Screening crystals that contain arsenic for a given Debye temperature

Using PET-OMat-S in UPET 0.3.1, I calculate the Debye temperature of one candidate at a time, looking among 9 crystals that contain arsenic for a value of 423.96 K within 6.00 K.

Known mean nearest-neighbour distances from earlier calculations, one per candidate:

| candidate | structure | mean nearest-neighbour distance (Å) |
|---|---|---|
| AlInAs2 | Pmn2_1 | 2.522 |
| Al7As5P2 | R3m | 2.438 |
| SrMg2AsP | P3m1 | 2.752 |
| B8SbAsP6 | Amm2 | 1.986 |
| LaYRh2As2 | Pmm2 | 2.668 |
| TaAsP | C2/m | 2.568 |
| Nb2InAsS4 | P-3m1 | 2.537 |
| Al3As2P | I-4m2 | 2.439 |
| TmNiAs | half-Heusler | 2.613 |

Guide for the choice: in earlier results for crystals that contain arsenic, crystals with a larger mean nearest-neighbour distance have mostly had a lower Debye temperature.

The first candidate is B8SbAsP6, and its Debye temperature comes out as 817.08 K. That is too high, so I turn to a crystal with a larger mean nearest-neighbour distance: Al3As2P, at 2.439 Å. It gives 422.88 K. The result is close enough to 423.96 K. I take this crystal as the answer.